This record asks which of 12 crystals that contain aluminium has a density of 6.85 g/cm³, to within 0.20 g/cm³. The density is calculated for one candidate at a time with MACE-MPA-0 in MACE 0.3.16.

For reference, the mean atomic mass of every candidate is given below.

```
candidate   structure  mean atomic mass (u)
AlGa2AsN2        P3m1                 44.89
AlCu2Au       Heusler                 87.76
NbMnAlCo        F-43m                 58.44
AlInB2N4        P-4m2                 27.43
Al2Co6C        P4/mmm                 46.62
Al2CoRu      I4_1/amd                 53.49
Al3Ga2InN6       P31m                 34.94
Sc3AlN4          R-3m                 27.23
ScAl2GaP4      P4/mmm                 36.57
Hf2AlC           Imm2                 98.99
AlNi2As        Pmc2_1                 54.82
LuYAl2O6           Pm                 41.38
```

Earlier results for crystals that contain aluminium show that those with a higher mean atomic mass mostly have a higher density, and this guided the choice of candidates.

1. Starting with Hf2AlC, the calculated density is 10.54 g/cm³.
2. As the result exceeds the target, the next candidate has a lower mean atomic mass. NbMnAlCo (58.44 u) yields 7.30 g/cm³.
3. Taking the last two results as points on a straight line places the target at a mean atomic mass near 52.81 u. With 53.49 u, Al2CoRu is the nearest remaining candidate. It gives 6.99 g/cm³.

As this is close enough to the target of 6.85 g/cm³, no further crystals were examined.